# Screening films that contain sodium for a target ionisation energy

To find an ionisation energy of 4.117 eV, within 0.100 eV, among 14 films that contain sodium, we calculate the ionisation energy of single candidates in turn, with PBE in VASP 6.6.1. Below is the band gap of each candidate, taken from earlier calculations.

```json
[
  {"candidate": "NaCr2HgSe4(11-20)", "crystal structure": "–", "film": "8 Å, Hg at the surface", "band gap (eV)": 0.2},
  {"candidate": "Na4SnS4(001)", "crystal structure": "P-42_1c", "film": "7.0 Å", "band gap (eV)": 2.1},
  {"candidate": "Na3Sb(0001)", "crystal structure": "P6_3/mmc", "film": "19.1 Å", "band gap (eV)": 0.5},
  {"candidate": "NaYS2(11-20)", "crystal structure": "R-3m", "film": "4.0 Å", "band gap (eV)": 3.1},
  {"candidate": "NaZnSb(100)", "crystal structure": "–", "film": "9 Å, Zn at the surface", "band gap (eV)": 0.2},
  {"candidate": "NaBiSe2(001)", "crystal structure": "Fd-3m", "film": "6.0 Å", "band gap (eV)": 1.7},
  {"candidate": "NaCl(110)", "crystal structure": "–", "film": "8 Å, Na at the surface", "band gap (eV)": 4.3},
  {"candidate": "NaAuO2(100)", "crystal structure": "C2/m", "film": "6.0 Å", "band gap (eV)": 1.1},
  {"candidate": "NaLaTi2O6(100)", "crystal structure": "I-42m", "film": "5.5 Å", "band gap (eV)": 3.1},
  {"candidate": "NaS(11-20)", "crystal structure": "P6_3/mmc", "film": "11.3 Å", "band gap (eV)": 1.2},
  {"candidate": "NaGaSe2(101)", "crystal structure": "I4/mcm", "film": "4.9 Å", "band gap (eV)": 2.0},
  {"candidate": "NaAlO2(010)", "crystal structure": "Pna2_1", "film": "3.5 Å", "band gap (eV)": 2.6},
  {"candidate": "K4NaCl5(11-20)", "crystal structure": "R-3m", "film": "6.6 Å", "band gap (eV)": 4.1},
  {"candidate": "Na4AgCl5(100)", "crystal structure": "Immm", "film": "8.0 Å", "band gap (eV)": 2.5}
]
```

For films that contain sodium, earlier results suggest that band gap and ionisation energy mostly rise together. A candidate with a larger band gap is therefore likely to have a higher ionisation energy, and we choose accordingly.

The first candidate is NaLaTi2O6(100), and its ionisation energy comes out as 5.509 eV.

This is too high, so we turn to a crystal with a smaller band gap: NaS(11-20), whose band gap is 1.2 eV. It gives 4.167 eV.

This crystal meets the requirement, which completes the search.